This experiment determines, with PBE+U in VASP 6.6.1, the biaxial strain in its plane at which VSeS (single layer) has a mean nearest-neighbour distance within 0.0010 Å of 2.4496 Å. Calculations can be carried out at the following settings only: -1, -0.5, 0, +0.5 and +1 %.

First setting: +0.5 %. Result: 2.4602 Å. The current result is too high. It is known that stretching a crystal usually moves its atoms apart, so the search moves to -0.5 %, where the value is 2.4496 Å. With this result inside the tolerance, the search is concluded.